Minimum direct gap of W4SeS7 (Pm) as a function of biaxial strain in the (001) plane

Task: find the biaxial strain in the (001) plane that brings the minimum direct gap of W4SeS7 (Pm) to 1.35 eV (tolerance 0.01 eV). Method: LDA, program: SIESTA. Before these calculations, the structures were relaxed with PBE+D3(BJ). Runs can be carried out at -2.4, -1.6, -0.8 and 0 % and at no other setting.

At 0 %, the first run yields 1.40 eV. The first run lies at a limit of the range, and its result is too high. Only one direction is left. The run at -1.6 % gives 1.28 eV. From the last two runs, a straight line puts the target near -0.67 %. Taking the closest setting, -0.8 %, gives 1.35 eV. This meets the target 1.35 eV within the tolerance. The search ends, having taken three runs.